### Choice of biaxial strain in the (001) plane for a target density of GeO2 (Pccn)

The density of GeO2 (Pccn) should reach 3.337 g/cm³, within 0.004 g/cm³. The biaxial strain in the (001) plane needed for this is found by rigid-ion Morse calculations in LAMMPS 22 Jul 2025. Runs can be made at 0, +1.5, +3 and +4.5 % and at no other settings.

A first run at 0 % gives 3.417 g/cm³.

Because stretching a crystal usually lowers its density, a value that is too high points to the next setting, +1.5 %. It gives 3.402 g/cm³.

The step was too small. Going further, to +4.5 %, gives 3.334 g/cm³.

This satisfies the target within tolerance, and the search ends.

Summary of all runs in order of execution:

```
strain (%)  density (g/cm³)
0                     3.417
1.5                   3.402
4.5                   3.334
```